**Adjusting the biaxial strain in the (100) plane until SiSn3O8 (Cmmm) has the required volume per atom**

Goal: find the biaxial strain in the (100) plane at which SiSn3O8 (Cmmm) has a volume per atom of 11.891 Å³ (±0.030 Å³). All runs used PBE+D3(BJ) in CP2K 2026.2. Runs are only available at 0, +1, +2 and +3 %.

At +2 % the result is 11.710 Å³.

The value is too low, and since stretching a crystal usually gives it more volume, the next run uses +3 %. It gives 11.900 Å³. That is within the tolerance, so the search stops here.